I looked for the thickness of a film with (110) faces at which the mean nearest-neighbour distance of SiSe2 (I-42d) reaches 2.210 Å, within 0.003 Å, by calculating it with PBE in GPAW 26.7.0. Only 6, 8, 10 and 12.1 Å can be used as settings.

I started at 12.1 Å, which gives 2.259 Å. First run: an extreme setting, and the value is too high. There is nothing further out in that direction, so the search moves the other way. 10 Å gives 2.249 Å. The change was in the right direction but too small. Going further, to 8 Å, gives 2.232 Å. The last step went in the right direction but not far enough, so I continued to 6 Å. It gives 2.208 Å. This is within the tolerance of the target, so I stopped the search here.